### The strain along [100] under uniaxial stress at which SiGeSn (Imm2) reaches a target mean nearest-neighbour distance

The aim of this experiment is to find the strain along [100] under uniaxial stress at which SiGeSn (Imm2) has a mean nearest-neighbour distance of 2.5114 Å, with a tolerance of 0.0009 Å. The runs use r2SCAN in VASP 6.6.1. The possible settings for a run are limited to 0, +1, +2 and +3 %, so the answer has to be found among these values.

Starting at 0 %, the result is 2.4996 Å. The present result is too low, and stretching a crystal usually moves its atoms apart. This points to +2 % as the next setting. There the value comes out at 2.5117 Å. The result lies close enough to the target of 2.5114 Å, and the search stops after two runs.